# Which of the crystals that contain nitrogen has the wanted exciton binding energy?

The search covers 10 crystals that contain nitrogen, looking for an exciton binding energy of 1.577 eV within 0.100 eV. I calculated the exciton binding energy for one candidate at a time, with G0W0+BSE in VASP. For the crystal structures, a relaxation with another method, r2SCAN, was done first. Previous calculations provide the refractive index at 589 nm with excitons of all candidates, as follows:

| candidate | structure | refractive index at 589 nm, with excitons |
|---|---|---|
| Hf2CN4 | P-3m1 | 2.5 |
| ScAl3N4 | P3m1 | 2.3 |
| NaN3 | C2/m | 1.6 |
| BaCN2 | R-3m | 1.8 |
| PNO | Cc | 1.8 |
| LiN3 | C2/m | 1.7 |
| SbNO | Cc | 2.2 |
| CuBC4N4 | P-43m | 1.9 |
| Zr2CN4 | P-3m1 | 2.7 |
| MgCN2 | R-3m | 1.8 |

For crystals that contain nitrogen, earlier results suggest a trend: the refractive index at 589 nm with excitons and the exciton binding energy tend to move in opposite directions, so those with a higher refractive index at 589 nm with excitons mostly have a smaller exciton binding energy. This guides which one to pick.

For the first run I took Hf2CN4, and the result is 0.347 eV. This is less than the target, which points toward a lower refractive index at 589 nm with excitons. SbNO, with 2.2, gives 0.730 eV. The result is below the target. I therefore moved to a crystal with a lower refractive index at 589 nm with excitons, namely CuBC4N4 (1.9), which gives 1.561 eV. This crystal is the answer, since its result is within the tolerance of the target.